At which pressure does the lattice parameter a of ZrO2 (P4_2/nmc) come to 3.588 Å, within 0.004 Å? Calculations with PBEsol, run in VASP 6.6.1, are used to find out. Results can only be obtained for 0, 5, 10, 15 and 20 GPa.

The search begins at 15 GPa, which gives 3.522 Å. At this stage the result is too low. It is known that pressure usually shortens the lattice parameters, so the search moved to 5 GPa, which gave 3.563 Å. A linear estimate from the last two runs puts the target at roughly −1.1 GPa. The closest setting available is 0 GPa, and it gives 3.587 Å. That is close enough to the target of 3.588 Å, and the search stops after three runs.